# MnAlGe (P4/nmm): finding the thickness of a film with (100) faces that gives the wanted density of states near the Fermi level

At what thickness of a film with (100) faces does the density of states near the Fermi level of MnAlGe (P4/nmm) reach 0.56 states/eV per atom, within 0.01 states/eV per atom? We answer this with PBEsol calculations in VASP 6.6.1. Keep the available settings in mind. They are 3.8, 5.8, 7.7 and 9.6 Å, and nothing in between.

Our first setting is 3.8 Å. It gives 0.86 states/eV per atom. The first run sat at one end of the settings, and the value was too high. There is nowhere to go but the other way. So the next run uses 7.7 Å, which gives 0.68 states/eV per atom.

The last step helped but did not reach the target. We go further, to 9.6 Å. It gives 0.57 states/eV per atom. This is close enough to the target of 0.56 states/eV per atom, and we stop after three runs.

All the runs above are gathered in the next table. The order is the order in which they were run.

```
thickness (Å)  DOS within 0.2 eV of the Fermi level (states/eV per atom)
3.8                                                                 0.86
7.7                                                                 0.68
9.6                                                                 0.57
```